Which strain along [11-20] under uniaxial stress gives BaCl2 (P-62m) a mean nearest-neighbour distance of 3.0934 Å, within 0.0007 Å? Runs with PBEsol in the unnamed code are carried out until this is settled. The setup permits calculations at -1.5, -1, -0.5 and 0 %, and no other values can be chosen.

The first run, at 0 %, gives 3.1076 Å. It is known that stretching a crystal usually moves its atoms apart. With the present value too high, the search therefore continues with -1 %, and the result is 3.0981 Å. The last two runs suggest, by a linear estimate, a setting of about -1.49 %. The closest one available is -1.5 %, and it yields 3.0936 Å. The result falls within the tolerance, and the search stops after three runs.